Among 12 crystals that contain oxygen, we look for one with a Debye temperature of 499 K, to within 20 K. Candidates are calculated one after another with SevenNet-l3i5 in SevenNet.

From earlier calculations, the volume per atom of every candidate is known. The values are:

| candidate | structure | volume per atom (Å³) |
|---|---|---|
| Ba3Zr2HfO9 | P4/mmm | 15.22 |
| Zr2CO | R-3m | 12.90 |
| TiWO5 | Pmn2_1 | 13.59 |
| Ba2TiWO6 | P4/mmm | 13.86 |
| LuYAl2O6 | P2_1/c | 12.21 |
| YTaO4 | Cmmm | 13.66 |
| Mg3ZnO4 | Cmmm | 9.79 |
| La3InO | Pm-3m | 26.75 |
| LaYAl2O6 | Fm-3m | 10.70 |
| Y4Zr3HfO14 | R-3m | 13.48 |
| YCd4BiO4 | P4/mmm | 19.37 |
| HfSiGeSnO8 | Imm2 | 10.72 |

In earlier results for crystals that contain oxygen, the volume per atom and the Debye temperature mostly move in opposite directions: a larger volume per atom, a lower Debye temperature. This trend guides the search among the candidates. The search begins with HfSiGeSnO8, which gives 613 K. Too high, so a larger volume per atom is chosen: Ba2TiWO6, at 13.86 Å³. Result: 433 K. The linear estimate from the last two results is a volume per atom of about 12.71 Å³. The closest remaining candidate is Zr2CO, at 12.90 Å³, which gives 485 K. The result is within the tolerance, so this is the crystal that was looked for.